# The band gap of crystals of space group R3m that contain selenium and a search for a set value

Which of 10 crystals of space group R3m that contain selenium has a band gap of 1.884 eV, within 0.070 eV? We calculate the band gap for one candidate at a time, using LAK in VASP. The relaxation of the structures was done beforehand, with r2SCAN.

The mean atomic mass of each candidate is already known. It is listed below.

<table>
<tr><th>candidate</th><th>mean atomic mass (u)</th></tr>
<tr><td>MgZnCd2Se4</td><td>78.8</td></tr>
<tr><td>CdHg6Te4Se3</td><td>147.4</td></tr>
<tr><td>InAuTeSe</td><td>129.6</td></tr>
<tr><td>GeSnTeSe</td><td>99.5</td></tr>
<tr><td>NiSe</td><td>68.8</td></tr>
<tr><td>Cd7Se3S4</td><td>82.3</td></tr>
<tr><td>InPbAsSe</td><td>119.0</td></tr>
<tr><td>HgCdSe2</td><td>117.7</td></tr>
<tr><td>Cs2CdSeSO6</td><td>53.2</td></tr>
<tr><td>MnInAsSe</td><td>80.9</td></tr>
</table>

Among crystals of space group R3m that contain selenium, a higher mean atomic mass mostly goes with a smaller band gap. This is known from earlier results. It guided my choice.

We start with HgCdSe2. The result is 0.272 eV. This is too low. So we pick a crystal with a lower mean atomic mass: MgZnCd2Se4, with 78.8 u. It gives 1.839 eV. This is within the tolerance of the target. So this is the crystal we were looking for.